## Finding the biaxial strain in the (001) plane that gives Al3BN4 (P-43m) the density I want

To find the biaxial strain in the (001) plane at which Al3BN4 (P-43m) has a density of 3.317 g/cm³ (within 0.006 g/cm³), I ran a series of r2SCAN calculations with GPAW 26.7.0. Only 0, +1.2, +2.4 and +3.6 % are available as settings for the runs.

Starting at +1.2 %, the calculation yields 3.275 g/cm³.

The value so far is too low, and since stretching a crystal usually lowers its density, the next setting to try is 0 %, which gives 3.316 g/cm³.

The result is within the tolerance, which ends the search after two runs.